### Adjusting biaxial strain in the (100) plane to reach a specified minimum direct gap in ZrSiO4 (I4_1/amd)

Which biaxial strain in the (100) plane gives ZrSiO4 (I4_1/amd) a minimum direct gap of 6.78 eV, to within 0.02 eV? This is determined by calculations with HSE06@PBE in GPAW. Structure relaxation was done separately, with PBE, before these calculations. The available settings are -1.5, 0, +1.5 and +3 %, and runs at any other setting are not possible.

Run 1, at 0 %: 7.03 eV. The value is too high, and a single point gives no direction. A second run at +3 % gives 6.79 eV. This matches the target within tolerance. Two runs in total.